## Searching over the strain along [110] under uniaxial stress for a wanted mean nearest-neighbour distance in Ge2Sn3C (I-4m2)

The target for Ge2Sn3C (I-4m2) is a mean nearest-neighbour distance of 2.452 Å, within 0.001 Å. The setting to find is the strain along [110] under uniaxial stress, and PBEsol calculations in GPAW are used for it. Keep in mind that runs are restricted to 0, +1.5, +3 and +4.5 %.

We start at 0 % and get 2.450 Å. The value so far is too low. Since stretching a crystal usually moves its atoms apart, the next setting to try is +1.5 %. It gives 2.455 Å. The search ends without a match. The target of 2.452 Å falls between the results for 0 % and +1.5 %, two neighbouring settings, and neither result is close enough. 0 % comes nearest with 2.450 Å. Interpolating linearly puts the target at about +0.6 %.